We have 12 crystals that contain indium. We want one with a formation energy of -1.04 eV/atom, give or take 0.04 eV/atom. Each candidate is calculated in turn, using PET-OMat-S+D3(BJ) in UPET.

The table below lists the volume per atom for each candidate. These values come from earlier calculations.

| candidate | structure | volume per atom (Å³) |
|---|---|---|
| YSc2In3N6 | Cm | 12.518 |
| GaIn3Se3S | P3m1 | 27.438 |
| Y3Al3InSbN8 | Pm | 13.853 |
| In4Sb2AsP | P-42m | 30.942 |
| AlIn3Sb3As | R3m | 31.757 |
| Ga3InSe2S2 | P3m1 | 24.182 |
| GaIn3Se4 | P3m1 | 28.206 |
| In4TeSeS2 | P3m1 | 29.005 |
| In2SeS | Cm | 27.776 |
| In3AsP2 | Imm2 | 26.528 |
| Sc3InN4 | P2/m | 11.600 |
| InSe | P-6m2 | 29.288 |

In earlier results for crystals that contain indium, volume per atom and formation energy mostly rise together. So we pick candidates by their volume per atom.

Our first calculation is for Sc3InN4. It gives -1.54 eV/atom.

To bring the value up, the next candidate has a larger volume per atom: In3AsP2 (26.528 Å³). The result is -0.18 eV/atom.

Above the target, so the next candidate should have a smaller volume per atom. Y3Al3InSbN8, at 13.853 Å³, gives -1.07 eV/atom.

We have found the crystal we were looking for. The search is over.